At which biaxial strain in the (001) plane does the density of Ba2SrTi3O9 (Amm2) come to 5.793 g/cm³, within 0.020 g/cm³? This question is answered here with PBEsol calculations in Quantum ESPRESSO. Only the settings -2.4, -1.2, 0, +1.2 and +2.4 % were available for the runs.

The first run, at −2.4 %, gives 5.976 g/cm³. Physics gives a clear hint here: stretching a crystal usually lowers its density. With the value too high, the next setting to try was −1.2 %, and it produced 5.880 g/cm³. Drawing a straight line through the last two results, the target would be reached at about −0.1 %. The closest setting available is 0 %, and it gives 5.782 g/cm³. The run at 0 % gives 5.782 g/cm³, which meets the target of 5.793 g/cm³, so the search ends after three runs.